The task is to find, among 11 crystals of space group R-3m, one whose formation energy is −1.61 eV/atom within 0.07 eV/atom. Calculations use rVV10 in Quantum ESPRESSO 7.5, one crystal at a time. The mean nearest-neighbour distance of each candidate, known from earlier calculations:

```
candidate    mean nearest-neighbour distance (Å)
SnSb2Te4                                   3.113
PbBr2                                      3.074
ZrAg                                       3.050
ScAlN2                                     2.142
PbAs2Te2Se2                                2.905
ScInN2                                     2.297
Nb4Te3                                     2.839
Y4Te3                                      3.090
CdCl2                                      2.678
NaYF4                                      2.271
Bi4Te3                                     3.156
```

The choice is guided by earlier results for crystals of space group R-3m: where the mean nearest-neighbour distance is larger, the formation energy is mostly higher as well. The first candidate is PbAs2Te2Se2. Its formation energy comes out at −0.18 eV/atom. The result exceeds the target, so the search moves to a smaller mean nearest-neighbour distance: ScInN2 (2.297 Å) yields −0.88 eV/atom. Too high. Next comes ScAlN2, with a smaller mean nearest-neighbour distance of 2.142 Å, giving −1.61 eV/atom. This is the crystal the search was for, and no further candidate is checked.